### Choosing the pressure that gives SiCO4 (C222_1) a wanted minimum direct gap

For SiCO4 (C222_1), where does the minimum direct gap hit 9.385 eV, to within 0.030 eV, as we vary the pressure? We find out with PBE0@PBE in GPAW. The starting point is a set of structures relaxed with PBE, a different method from the one behind these results. Keep in mind, though, that runs are possible at 0, 5, 10 and 15 GPa and nowhere in between.

We start at 0 GPa, which gives 9.058 eV. An extreme setting was tried first, and its value is too low. The search therefore moves to the remaining side, starting with 10 GPa, which yields 9.602 eV. Following a straight line through the last two results lands us near 6.0 GPa. Running at the closest setting, 5 GPa, we get 9.370 eV. This lands close enough to 9.385 eV, so we are done after three runs.